Candidates are calculated one after another until one has a minimum optical phonon frequency of 85 cm⁻¹, within 3 cm⁻¹. The pool holds 11 crystals of space group I-42m. The method is PBEsol in the unnamed plane-wave code.

The table below lists one value per candidate. That value is the bulk modulus, taken from earlier calculations.

```
candidate,bulk modulus (GPa)
BaNa2SiS4,36
ZnGa2SnN4,167
In4GeSb2Se,44
CdAu2SnTe4,50
Mg2GaAgTe4,42
In4SbAsP2,56
Tl2HgSiTe4,27
TiCdCu2S4,83
La4FeRu3Si4,76
Zn2AlCuS4,84
Ga4GeSb2Se,53
```

Among crystals of space group I-42m, a higher bulk modulus mostly goes with a higher minimum optical phonon frequency. This rule comes from earlier results. It is used to pick the next candidate. First, Ga4GeSb2Se is calculated. It gives 55 cm⁻¹. This is below the target. The next candidate should have a higher bulk modulus. The choice is TiCdCu2S4 (83 GPa), which gives 59 cm⁻¹. A result that is too low calls for a higher bulk modulus. The candidate Zn2AlCuS4 has 84 GPa. It yields 86 cm⁻¹. With this result the search is complete after three runs. This crystal is the answer.